**Finding a given formation energy among crystals of space group R-3m**

Which of 11 crystals of space group R-3m has a formation energy of -1.85 eV/atom, within 0.08 eV/atom? I calculated the formation energy for one candidate at a time, using PBEsol in VASP.

Each candidate's mean atomic mass is known beforehand and listed here.

```
candidate	mean atomic mass (u)
MgZn3O4	35.6
GaIn3N4	58.8
GeSnO4	42.6
PbC	109.6
MgFeO2	28.0
Co3Ru4	83.0
CoNi2Cu	60.0
Zr2Nb2C3N	52.3
TiVN2	31.7
TlSbSe2	121.0
MgZn4Cd3O8	46.9
```

For crystals of space group R-3m, earlier results show a higher formation energy mostly in those with a higher mean atomic mass. The search follows this. For TiVN2, the first candidate, the result is -1.58 eV/atom. That is too high, so the next candidate has a lower mean atomic mass: MgFeO2, at 28.0 u. It gives -1.86 eV/atom. That meets the target of -1.85 eV/atom, and the search stops after two runs.